Suppose we need a crystal with a minimum optical phonon frequency of 82 cm⁻¹, within 4 cm⁻¹, from a set of 14 crystals of space group I-4m2. Calculations with PET-OMat-S in UPET 0.3.1 are done for one candidate after another. Earlier calculations provide the bulk modulus of each candidate, and we list these values here.

<table>
<tr><th>candidate</th><th>bulk modulus (GPa)</th></tr>
<tr><td>Si2GeC3</td><td>191.9</td></tr>
<tr><td>GaIn2Sb2As</td><td>41.9</td></tr>
<tr><td>Mg4CdSe3S2</td><td>48.1</td></tr>
<tr><td>AlGa2AsP2</td><td>72.1</td></tr>
<tr><td>Al3P2N</td><td>105.5</td></tr>
<tr><td>Si4Ge2SnC3</td><td>113.8</td></tr>
<tr><td>Ga2InSbAs2</td><td>49.4</td></tr>
<tr><td>In5Sb3As2</td><td>41.7</td></tr>
<tr><td>Si4PbC5</td><td>176.7</td></tr>
<tr><td>NiPtGe</td><td>157.9</td></tr>
<tr><td>Al5As2N3</td><td>119.0</td></tr>
<tr><td>Sc5In2N7</td><td>130.9</td></tr>
<tr><td>Mn2HgTe3</td><td>32.3</td></tr>
<tr><td>HfFePdSi2</td><td>176.3</td></tr>
</table>

Earlier results help here. Among crystals of space group I-4m2, those whose bulk modulus is higher mostly have a minimum optical phonon frequency that is higher, and this guides the choice.

A first calculation for GaIn2Sb2As yields a minimum optical phonon frequency of 43 cm⁻¹. That falls short, so a crystal with a higher bulk modulus is next. For AlGa2AsP2, with a bulk modulus of 72.1 GPa, we find 82 cm⁻¹. It matches the target of 82 cm⁻¹, and the search stops with this crystal.